Question: at what biaxial strain in the (110) plane does the density of Si (diamond) reach 2.229 g/cm³, within 0.006 g/cm³? I answered this with PBE calculations in ABINIT 10.8.3. There are no runs outside -1.6, -0.8, 0, +0.8 and +1.6 %, so intermediate settings cannot be checked.

At −0.8 % the result is 2.308 g/cm³. The value so far is too high. Since stretching a crystal usually lowers its density, the next setting to try is +0.8 %, which gives 2.253 g/cm³. A straight-line estimate through the last two runs gives about +1.50 %. Running the nearest setting, +1.6 %, yields 2.225 g/cm³. That is within the tolerance of the target, so the search stops here after three runs.